To find the strain along [001] under uniaxial stress at which MgO2 (Pa-3) has a volume per atom of 9.523 Å³ (within 0.020 Å³), calculations were run with PBEsol using the unnamed code. Calculations exist at -3, -1.5, 0, +1.5 and +3 %. Settings in between were not run.

Starting at -1.5 %, the calculation gives 9.379 Å³. At this point the value is too low. The search continues on the side given by the fact that stretching a crystal usually gives it more volume, which leads to +1.5 % and a result of 9.531 Å³. The result is within the tolerance, so the search stops here.